### Finding the share of La replaced by Y that gives La3AlO6 (Cmc2_1) a chosen density

We look for the share of La replaced by Y that brings the density of La3AlO6 (Cmc2_1) to 5.390 g/cm³ within 0.040 g/cm³, using PBEsol in VASP. Runs are possible at 0, 33.3, 66.7, 83.3 and 100 %, and at no other setting.

A first run at 0 % returns 5.897 g/cm³.

We start at the end of the available settings, and the value comes out too high. The remaining settings all lie on one side, so we take 66.7 % next and find 5.375 g/cm³. The result meets the target 5.390 g/cm³ within the tolerance, and we stop here after two runs.